Goal: find among 12 point defects in crystals that contain oxygen a crystal whose change in volume per atom is 2.58 %, within 0.20 %. Each candidate was calculated separately with SOGGA in VASP. The distance to the site's neighbours of each candidate was already known from earlier calculations and is listed below.

```
candidate   crystal structure                      defect  mean distance to neighbours (Å)
MgMoO4                   P2/c   V-doped, cell of 24 atoms                             1.79
Ba2Nb5O9               P4/mmm  La-doped, cell of 32 atoms                             2.83
ZrO2                   P2_1/c  Pt-doped, cell of 24 atoms                             2.15
CuScO2               P6_3/mmc   Y-doped, cell of 32 atoms                             2.22
Ti2O                CdI2 type                     11.1% N                             2.07
TiO2                 P4_2/mnm  Cr-doped, cell of 24 atoms                             1.91
Zn4GeSnO8               F-43m  Al-doped, cell of 28 atoms                             1.94
CaV2O6                   C2/m  Se-doped, cell of 54 atoms                             2.19
MgO2                     Pa-3  Br-doped, cell of 48 atoms                             2.19
Ba3ZnRu2O9              P-3m1  Rh-doped, cell of 30 atoms                             1.97
Ba2SnO4                I4/mmm  Bi-doped, cell of 35 atoms                             2.19
NiO                      R-3m  Pb-doped, cell of 28 atoms                             2.38
```

Among point defects in crystals that contain oxygen, a larger distance to the site's neighbours had mostly gone with a larger change in volume per atom in earlier results, and we chose candidates accordingly.

For Pt-doped ZrO2, the first candidate, the result was −0.02 %.

Too low. The next candidate, Pb-doped NiO, had a larger distance to the site's neighbours of 2.38 Å and came out at 5.88 %.

A straight line through the last two results put the target at a distance to the site's neighbours of about 2.25 Å. The nearest remaining candidate was Y-doped CuScO2 (2.22 Å), which gave 2.43 %.

The result was within the tolerance, and the search ended with this crystal.